## Matching a wanted bulk modulus among crystals of space group Cm

Our task is to find, among 10 crystals of space group Cm, a crystal whose bulk modulus is 50.4 GPa, within 5.0 GPa. Each candidate is calculated in turn with PBE, using the unnamed code.

Earlier calculations have already provided the mean nearest-neighbour distance for all candidates. They are collected in the following table.

```
candidate,mean nearest-neighbour distance (Å)
GaIn2As3,2.569
GaIn2P3,2.467
GaIn2N3,2.056
YAlGaN3,1.981
AlGa3O6,1.852
AlGaInN3,1.959
Ca4LiGaAs4,2.684
In6As5P,2.640
Tl3AsSeS2,2.629
Al5InAs5P,2.454
```

We let earlier results for crystals of space group Cm guide the choice. In those, a larger mean nearest-neighbour distance mostly came with a lower bulk modulus. Starting with AlGa3O6, we obtain 163.6 GPa. The result is above the target. We therefore try GaIn2P3, with a larger mean nearest-neighbour distance of 2.467 Å, and obtain 63.7 GPa. A straight line through the last two results puts the target at a mean nearest-neighbour distance of about 2.549 Å. Among the crystals left, GaIn2As3 comes nearest, with 2.569 Å, and it gives 51.4 GPa. This is the crystal we were looking for, and the search ends here after three runs.